Which of 13 crystals of four elements has a band gap of 1.18 eV, within 0.10 eV? To find out, the band gap was calculated for one candidate after another with PW91 in SIESTA 5.4.2. Values of the mean nearest-neighbour distance from earlier calculations are available for all the candidates and are listed in the table.

\begin{tabular}{lrr}
\hline
candidate & structure & mean nearest-neighbour distance (Å) \\
\hline
AlGaTlSb3 & Imm2 & 2.755 \\
Sr2TaAlO6 & P4/mmm & 2.106 \\
TiCd2SiO6 & Fm-3m & 1.982 \\
Li4SiGeO6 & Cm & 1.781 \\
Sr2H3NO6 & P-62m & 1.362 \\
SrSc2PbO6 & P4/mmm & 2.237 \\
TiTaCN & R3m & 2.173 \\
ZnHgSe2O8 & Pm & 1.792 \\
TiCrAsC & R3m & 2.188 \\
HfTa2Nb2C5 & Imm2 & 2.246 \\
ScGa2B3N6 & P3m1 & 1.711 \\
BaHfPCl & R3m & 2.784 \\
Al4Ga3As2P5 & R3m & 2.413 \\
\hline
\end{tabular}

For crystals of four elements, earlier results suggest that a larger mean nearest-neighbour distance usually goes with a smaller band gap. This trend helped to decide which candidate to try next.

The first candidate is TiCrAsC, and its band gap comes out as 0.00 eV.

The result falls short of the target, so ZnHgSe2O8 was chosen for its smaller mean nearest-neighbour distance (1.792 Å). It gives 1.17 eV.

This is close enough to 1.18 eV to meet the tolerance, so this crystal is the one that was wanted.